For Ga2AsN (R3m), we search for the biaxial strain in the (0001) plane that gives a mean nearest-neighbour distance of 2.0892 Å within 0.0008 Å. The runs use LDA in CP2K. Calculations are available only at -0.8, 0, +0.8 and +1.6 %.

Run one uses 0 % and gives 2.0793 Å. So far the value is too low. The next setting is +0.8 %, chosen because stretching a crystal usually moves its atoms apart. It gives 2.0844 Å.

A straight line through the last two runs reaches the target at about +1.55 %. The nearest available setting is +1.6 %. It gives 2.0894 Å. This is within the tolerance of the target, so the search stops.